Finding a crystal with a set band gap among crystals that contain gallium

Of 10 crystals that contain gallium, we looked for one with a band gap of 1.24 eV to within 0.05 eV, calculating the band gap with HSE06@PBE in GPAW for one candidate at a time. Before these calculations, the crystal structures were relaxed with r2SCAN+D3(BJ). The known mean atomic mass of all candidates is given below.

| candidate | mean atomic mass (u) |
|---|---|
| Ga4Se3S (Cm) | 68.5 |
| Ga4Te3Se (P3m1) | 92.6 |
| Ga3InS4 (P3m1) | 56.5 |
| Ga4In4Se7S (Pm) | 82.7 |
| GaB3AsN3 (Pmm2) | 27.4 |
| Ga4TeSe3 (P-3m1) | 80.4 |
| Ga2SeS (P3m1) | 62.6 |
| AlGa3B2N6 (Cm) | 28.5 |
| Ga3InTe2SeS (Cm) | 86.3 |
| Ga8Te2Se3S3 (Cm) | 71.6 |

We relied on a trend seen earlier for crystals that contain gallium, where those with a higher mean atomic mass mostly had a smaller band gap.

For the first candidate, Ga4TeSe3, the band gap came out as 1.34 eV. Since the result was too high, we chose Ga4In4Se7S, with a higher mean atomic mass of 82.7 u. It gave 1.21 eV. With this result the crystal was identified, and the search was complete.